**Setting the minimum direct gap of LiGaSe2 (R3m) through the thickness of a film with (11-20) faces**

This section describes how I searched for the thickness of a film with (11-20) faces at which the minimum direct gap of LiGaSe2 (R3m) equals 0.7 eV within 0.1 eV, with calculations at the PBE level in CP2K. Only 4.1, 8.1, 12.2 and 16.2 Å can be used as settings.

At 4.1 Å, the first calculation yields 2.6 eV.

First run: an extreme setting, and the value is too high. There is nothing further out in that direction, so the search moves the other way. 8.1 Å gives 1.3 eV.

Since the last step did not go far enough, I moved on to 16.2 Å and obtained 0.7 eV.

The value is within the tolerance, so the search was complete after three runs.